Calculations with SevenNet-0+D3(BJ) in SevenNet are used to identify which of 9 crystals that contain antimony reaches a density of 5.4 g/cm³, within 0.1 g/cm³. The candidates are treated one at a time. As a guide, the following table gives the mean atomic mass of each crystal, already known.

```
candidate            mean atomic mass (u)
CsSbF6 (R-3)                         46.1
Bi4Sb4Te3Se3S6 (Pm)                 106.8
TaZnSbO6 (F-43m)                     51.6
Sb2TeSe (P3m1)                      112.5
Bi2Sb4Te7Se2 (Cm)                   130.4
SbSCl (Pnma)                         63.1
SbI3Cl7F (P1)                        64.1
TaBi2SbO8 (Cm)                       70.7
Sb2CO5 (Imm2)                        41.9
```

In crystals that contain antimony, as earlier calculations show, a higher mean atomic mass mostly coincides with a higher density. The search takes this tendency as its guide. The first candidate is TaBi2SbO8, whose density comes out as 8.6 g/cm³. Too high, then. Moving to a lower mean atomic mass leads to Sb2CO5 (41.9 u), for which the calculation returns 5.4 g/cm³. With this value close to 5.4 g/cm³, the search has found its crystal after two runs.